This brief looks for the biaxial strain in the (0001) plane at which LiNbO2 (P6_3/mmc) has a minimum direct gap of 2.548 eV, to within 0.010 eV. The calculations use G0W0@PBE and are run with VASP 6.6.1. The crystal structures had been relaxed with PBEsol before these calculations. For reference, the available settings are -1.5, -0.75, 0, +0.75 and +1.5 %, and no others.

The search starts at 0 %, with a result of 2.443 eV.

This is too low. One run does not show which way to go, so a second run is made at +1.5 %. It gives 2.326 eV.

A linear estimate from the last two runs puts the target near -1.35 %. The closest setting that can be used is -1.5 %, and it gives 2.581 eV.

The results at -1.5 % and 0 % fall on either side of the target. A run at -0.75 %, in between, gives 2.510 eV.

The search ends without a match. The target of 2.548 eV lies between the results for -1.5 % and -0.75 %, two neighbouring settings, but neither is within the tolerance. The closest is -1.5 %, with 2.581 eV. A straight line between the two results reaches the target at about -1.15 %.